Finding the biaxial strain in its plane that gives CrPSe4 (single layer) a chosen mean nearest-neighbour distance

Using UPET with PET-OMat-S, we search for the biaxial strain in its plane at which CrPSe4 (single layer) reaches a mean nearest-neighbour distance of 2.2956 Å, within 0.0009 Å. Calculations are available only at the following settings: -2.4, -1.2, 0, +1.2 and +2.4 %.

The search begins at 0 %, where the result is 2.2869 Å. The value so far is too low. Since stretching a crystal usually moves its atoms apart, the next setting should lie on the side this indicates, so we try +2.4 %. It gives 2.2958 Å. The result lies within the tolerance, so no further runs are needed.